The biaxial strain in the (0001) plane at which MgCdSn2O6 (R3) attains a prescribed mean nearest-neighbour distance

We determine the biaxial strain in the (0001) plane for which the mean nearest-neighbour distance of MgCdSn2O6 (R3) comes to 2.1038 Å, within 0.0020 Å, by a sequence of calculations with PBE in VASP. At settings other than 0, +1, +2 and +3 %, no runs could be done.

The first run, at 0 %, gives 2.0936 Å. The current result is too low, and stretching a crystal usually moves its atoms apart. This fixes the side on which the next setting is chosen. At +1 % the calculation gives 2.1041 Å. The result therefore agrees with the target of 2.1038 Å within the tolerance, and no further run is needed.